Problem: find the strain along [100] under uniaxial stress for which the calculated uniaxial stress of SiGeO4 (C2) lies within 0.090 GPa of −0.405 GPa. Method: PET-MAD-S 1.6, in UPET. Only the following settings are available for runs: -1.5, -0.75, +0.75 and +1.5 %.

At −1.5 %, the starting point, the result is −0.907 GPa. Here more stretching needs more tensile stress. With the value so far too low, that places the next run at +0.75 %, and the result there is 0.505 GPa. The linear estimate from the last two runs is about −0.70 %. The nearest setting we can use is −0.75 %, and it yields −0.465 GPa. We have reached the target of −0.405 GPa within the tolerance, which ends the search.

Here is the full list of runs from this exercise, kept in the order of calculation.

```
strain (%)  uniaxial stress (GPa)
−1.5                       −0.907
0.75                        0.505
−0.75                      −0.465
```